## Ca3Hg2 (P4/mbm): biaxial strain in the (110) plane required for a target volume per atom

The aim is the biaxial strain in the (110) plane that brings the volume per atom of Ca3Hg2 (P4/mbm) to 30.671 Å³, within 0.040 Å³. Calculations with PBE in the unnamed code answer this. Calculations are available only at -0.75, 0, +0.75 and +1.5 %.

We start at 0 %, which gives 30.900 Å³. As stretching a crystal usually gives it more volume and the result so far is too high, the search moves to -0.75 %, giving 30.655 Å³. The target of 30.671 Å³ is thus met within tolerance, after two runs.